The search covers 11 crystals of space group Imm2, looking for a transverse speed of sound of 2.34 km/s with a tolerance of 0.08 km/s. Each candidate is calculated separately with PET-OMAD-S in UPET 0.3.1. The mean atomic mass of each candidate is already known and listed below.

| candidate | mean atomic mass (u) |
|---|---|
| In3BiTe4Se2 | 122 |
| HfTa2Nb2C5 | 79 |
| Si7C3 | 23 |
| Al2Ga3Sb4As | 83 |
| ZnCd4Te3Se2 | 106 |
| Hf2NbCN2 | 82 |
| Al2In3As5 | 77 |
| Al2In3Sb3P2 | 83 |
| Si4Ge4SnC | 53 |
| AlIn2SbAs2 | 88 |
| GaIn2AsN2 | 67 |

For crystals of space group Imm2, earlier results link a higher mean atomic mass with a lower transverse speed of sound in most cases, which indicates where to look next.

Si7C3 comes first and gives 5.47 km/s.

The next candidate, AlIn2SbAs2, has a higher mean atomic mass of 88 u, chosen because the last result was too high. Its result is 2.23 km/s.

This is too low, so a crystal with a lower mean atomic mass is next: Al2Ga3Sb4As, with 83 u. It gives 2.38 km/s.

This is the crystal that matches 2.34 km/s, found after three runs.